The aim is to locate the strain along [111] under uniaxial stress for which the maximum zone-centre phonon frequency without LO shift of BP (zinc blende) comes to 818 cm⁻¹ within 1 cm⁻¹, using PBEsol in Quantum ESPRESSO. Keep in mind that the available settings are limited to -1.5, -1, -0.5 and 0 %.

At -1 %, the first result is 826 cm⁻¹. The result lies above the target, and a second run at -1.5 % is needed to see which way the value moves. It comes out at 832 cm⁻¹. Following a linear estimate based on the last two runs, the target lies near -0.33 %. The nearest available choice, -0.5 %, gives 818 cm⁻¹. That falls within the tolerance, so no further runs are needed.

Here is the full list of runs, in the same order as I went through them above.

```
strain (%)  max. phonon at Γ, no LO shift (cm⁻¹)
-1                                           826
-1.5                                         832
-0.5                                         818
```